Using PET-OMat-S in UPET 0.3.1, we go through 8 crystals of space group Pn-3m one at a time, looking for a bulk modulus of 60 GPa within 4 GPa. Here is the volume per atom for each candidate, taken from earlier calculations.

```
candidate  volume per atom (Å³)
Al2NiCu5                   12.2
Co2SiGe3                   14.6
Co2Si3Ge                   13.5
Hg3As2                     28.4
Cd3Sb2                     32.3
Mg3CdGe2                   22.6
Na2O                       21.5
Mg3ZnSi2                   20.4
```

Among crystals of space group Pn-3m, a larger volume per atom mostly goes with a lower bulk modulus, according to earlier results. That helps us pick the next candidate.

Our first calculation, for Co2SiGe3, gives 127 GPa. The value is too high. Going to a larger volume per atom, the next candidate is Na2O at 21.5 Å³, giving 26 GPa. A straight line through the last two results puts the target at a volume per atom of about 19.2 Å³. Of those left, Mg3ZnSi2 comes nearest (20.4 Å³), and it gives 58 GPa. That matches 60 GPa within the tolerance, so this crystal is our answer.